The aim was a distance to the site's neighbours of 2.098 Å for MgO (rock salt), within 0.006 Å, by adjusting the share of Mg replaced by Nb. All runs were r2SCAN calculations in the unnamed plane-wave code. We can run at 0, 3.7, 6.25 and 12.5 %, but not at anything in between or beyond those.

To begin with I did a run at 3.7 % and got 2.218 Å. That is above the target. To see which way the value moves, a second run was needed, and at 0 % it gave 2.102 Å. That falls within the tolerance, so no further runs were needed.